Using PBE+D3(BJ) in Quantum ESPRESSO, the pressure was adjusted from run to run to bring the Fermi velocity of ZnGeN2 (P-6m2) to 3.898 ×10⁵ m/s, within 0.040 ×10⁵ m/s. The available settings are limited to 0, 4, 8 and 12 GPa.

Run 1 is at 12 GPa and gives 4.033 ×10⁵ m/s.

The first run used a setting at one end of the available range, and its value was too high. Only settings on one side therefore remain, and the next is 4 GPa, which gives 3.590 ×10⁵ m/s.

Drawing a straight line through the last two results puts the target near 9.6 GPa. At 8 GPa, the nearest setting available, the value is 3.888 ×10⁵ m/s.

As this is close enough to the target of 3.898 ×10⁵ m/s, no further runs were needed.